**Among crystals that contain niobium, a crystal with the wanted shear modulus**

We want to find which of 13 crystals that contain niobium has a shear modulus of 118.30 GPa, within 4.00 GPa. We calculate the shear modulus for one candidate at a time with PET-OMat-S in UPET 0.3.1.

From earlier calculations, I already know the volume per atom of every candidate:

```
candidate	structure	volume per atom (Å³)
Sc2ZrNbAg4	Pmm2	19.5
TiNbC	P3m1	13.8
Nb5CN4	I4/m	11.2
K6NbSbSe8	R3	34.0
NbNiRuSi2	I-4m2	14.1
NbMoSi	P-62m	15.6
TaNb7C2N2	Pm	14.1
Ta2NbC3	C2/c	11.3
ZrTi2NbSi4	Pm	15.8
ZrTiNbN3	P3m1	10.9
NbCr2RuC2	P4mm	11.3
TaNbSb2	Imm2	21.6
NbVW2Si5	Cm	14.2
```

The choice follows a trend from earlier results. In crystals that contain niobium, the shear modulus is mostly lower when the volume per atom is larger.

1. For the first candidate, TiNbC, we obtain 58.45 GPa.
2. To raise the result, we look for a crystal with a smaller volume per atom. ZrTiNbN3, at 10.9 Å³, gives 124.76 GPa.
3. The last two results suggest, by a straight line, a volume per atom of about 11.2 Å³ for the target. Among the candidates left, Nb5CN4 (11.2 Å³) is nearest, and its result is 117.44 GPa.

The result falls within the tolerance, so this is the crystal the search is after.